At which pressure does the mean nearest-neighbour distance of Li2ZrMoO6 (R3) reach 1.9371 Å, within 0.0020 Å? We answer this with PBE calculations in VASP. The settings available for the runs are 0, 2.5, 5 and 7.5 GPa, and no others.

Run one is at 0 GPa. It gives 1.9484 Å. Our value is too high, and pressure usually brings the atoms closer together. The search therefore moves to 5 GPa, where we get 1.9226 Å. The linear estimate from the last two runs puts the target near 2.2 GPa. We run at 2.5 GPa, the closest setting available, and get 1.9364 Å. That result is close enough to the target of 1.9371 Å, and we stop after three runs.